Target effective electron mass in crystals that contain gallium: a candidate search

The search is for a crystal among 15 crystals that contain gallium whose effective electron mass is 0.37 mₑ within 0.02 mₑ. Calculations with LDA in CP2K are done for one candidate at a time.

Values of band gap known from earlier calculations are listed below for each candidate:

```json
[
  {"candidate": "Ga3AlAs4 (P-43m)", "band gap (eV)": 0.78},
  {"candidate": "Sc3Ga2InN6 (P3m1)", "band gap (eV)": 1.33},
  {"candidate": "AlGaSbAs (I2_12_12_1)", "band gap (eV)": 0.71},
  {"candidate": "GaIn3Se2S2 (P3m1)", "band gap (eV)": 0.34},
  {"candidate": "Al2Ga4As3P3 (Cm)", "band gap (eV)": 1.07},
  {"candidate": "ZnGa2S4 (I-4)", "band gap (eV)": 2.26},
  {"candidate": "Al3GaSb4 (P-43m)", "band gap (eV)": 0.47},
  {"candidate": "GaAgO2 (P6_3/mmc)", "band gap (eV)": 0.70},
  {"candidate": "YGaCu2S4 (I-4)", "band gap (eV)": 1.40},
  {"candidate": "AlGaS3 (R32)", "band gap (eV)": 1.27},
  {"candidate": "AlGa2InSe6 (Cm)", "band gap (eV)": 0.71},
  {"candidate": "AlGaInAs3 (Imm2)", "band gap (eV)": 0.47},
  {"candidate": "Sc2GaAsN4 (Pm)", "band gap (eV)": 1.23},
  {"candidate": "GaCuTeS (Cc)", "band gap (eV)": 0.53},
  {"candidate": "Al4GaN5 (R3m)", "band gap (eV)": 2.83}
]
```

The choice was guided by a trend seen in earlier results for crystals that contain gallium: a larger band gap mostly comes with a larger effective electron mass.

1. A first calculation for YGaCu2S4 yields 0.27 mₑ.
2. To bring the result up, ZnGa2S4 was tried, having a larger band gap of 2.26 eV. It gives 0.21 mₑ.
3. For ZnGa2S4, the result went the wrong way despite its band gap. Other factors besides band gap clearly play a part, so further candidates are calculated. To bring the result up, Al4GaN5 was tried, having a larger band gap of 2.83 eV. It gives 0.37 mₑ.

This is therefore the crystal that was being looked for, with the target of 0.37 mₑ met within tolerance.